Search over biaxial strain in its plane for a target film height of InSbTeSe2 (single layer)

The aim is to find the biaxial strain in its plane at which InSbTeSe2 (single layer) has a film height of 6.56 Å, within 0.01 Å. Each run is a PET-OMAD-S calculation in UPET 0.3.1. No settings other than 0, +0.5, +1 and +2 % can be run.

The first run, at 0 %, gives 6.59 Å.

Too high at the extreme setting, so the next run moves inward. At +0.5 % the result is 6.55 Å.

This is within the tolerance, and the search ends after two runs.